Finding a crystal of the desired minimum direct gap among crystals that contain silver

Among 9 crystals that contain silver, one was sought whose minimum direct gap came to 3.2 eV, to within 0.1 eV. The candidates were calculated one by one with MS-PBEl, using VASP. Previous calculations supplied the mean nearest-neighbour distance of all candidates, which are set out in the following table.

| candidate | mean nearest-neighbour distance (Å) |
|---|---|
| Sr2AgAuO4 (C2/m) | 2.182 |
| AlAgO2 (P6_3/mmc) | 1.977 |
| AgGeBO4 (I-4) | 1.654 |
| GaAgSe2 (I-42d) | 2.498 |
| AgSnBO4 (I-4) | 1.683 |
| AgInTe2 (I-42d) | 2.792 |
| AgSiBO4 (I-4) | 1.638 |
| AlGa2Ag3O6 (C2/m) | 1.992 |
| YAgO2 (P6_3/mmc) | 2.117 |

For crystals that contain silver, earlier work had found that the minimum direct gap tended to be smaller when the mean nearest-neighbour distance was larger. This served as a guide in choosing candidates.

The first candidate was AgGeBO4, whose minimum direct gap came out at 2.4 eV. The result fell short of the target, and a candidate with a smaller mean nearest-neighbour distance was chosen, AgSiBO4 at 1.638 Å. This gave 3.2 eV. It was thus the crystal that had been looked for, with a result matching the target of 3.2 eV.